Using revPBE+D3(BJ) in CP2K, we look for the biaxial strain in the (0001) plane that brings the minimum direct gap of LaCl3 (P6_3/m) to 4.351 eV, within 0.010 eV. What we have to work with is a fixed set of settings, namely 0, +1.2, +2.4 and +3.6 %.

Beginning at 0 %, the result is 4.595 eV. The first run lay at the limit of the available settings, and its value is too high. Of the settings left, +1.2 % is taken next. The result is 4.514 eV. Drawing a straight line through the last two points puts the target near +3.6 %, so we go to +3.6 %, the closest available setting, and get 4.349 eV. That result is within the tolerance, and the search ends.